# On the biaxial strain in the (111) plane required for a chosen density of states near the Fermi level in PrO2 (fluorite)

The aim is to find the biaxial strain in the (111) plane that brings the density of states near the Fermi level of PrO2 (fluorite) to 2.556 states/eV per atom with a tolerance of 0.005 states/eV per atom. Calculations are carried out at the PBEsol level in FLEUR. No settings other than -2, -1, 0, +1 and +2 % were included in the calculations.

Starting at 0 %, we obtain 2.595 states/eV per atom.
The value so far is above the target. To establish the direction of change, a second run is made at -1 %, returning 2.574 states/eV per atom.
A straight line through the last two runs reaches the target at approximately -1.9 %. The nearest available setting, -2 %, gives 2.556 states/eV per atom.
The target is reproduced within the tolerance, and the search terminates at this point.